A search for a wanted longitudinal speed of sound among crystals of space group C2/m

Which of 12 crystals of space group C2/m has a longitudinal speed of sound of 3.6 km/s, within 0.1 km/s? Calculations in MACE 0.3.16 with MACE-MPA-0 answer this, one candidate after another. The following table lists the volume per atom of the candidates. Each value is taken from earlier calculations.

```
candidate,volume per atom (Å³)
CdBiS2I,28.406
ZrV2N3,10.122
MnSnN2,12.013
K4AgAuBi2,36.413
Pb2SeS,28.741
CdCu2SnO4,14.747
ZrGeO4,13.464
MnFeNi2,11.440
LuYO3,13.297
Fe3CoNi8,11.181
SrLaGa8,21.281
Fe3Pt2,13.795
```

Within crystals of space group C2/m, crystals with a larger volume per atom mostly show a lower longitudinal speed of sound. This comes from earlier results. It guides which candidate we try.

1. MnSnN2 is the first candidate. It gives a longitudinal speed of sound of 5.0 km/s.
2. The value is too high. We therefore choose a crystal with a larger volume per atom. That crystal is CdCu2SnO4, with 14.747 Å³. It gives 4.7 km/s.
3. The result is too high. The search moves to a larger volume per atom. The next candidate is SrLaGa8, at 21.281 Å³. It yields 3.6 km/s.

This crystal meets the target within the tolerance. No further candidates are needed.